Finding the biaxial strain in the (0001) plane at which SrGaGeH (P3m1) reaches a target Debye temperature

For SrGaGeH (P3m1), I determine with PBEsol calculations in Quantum ESPRESSO the biaxial strain in the (0001) plane at which the Debye temperature comes to 345.40 K within 0.50 K. Calculations were feasible at 0, +0.5, +1 and +1.5 % and at no other setting.

At 0 %, the first calculation yields 356.36 K. I began at an extreme of the setting range and obtained a value above the target. That left settings on one side only, and I continued with +1 %, which yielded 350.81 K. Since the previous step went the right way but not far enough, the next run is at +1.5 %. The result is 345.65 K. This matches the target of 345.40 K within the tolerance, so I stopped the search after three runs.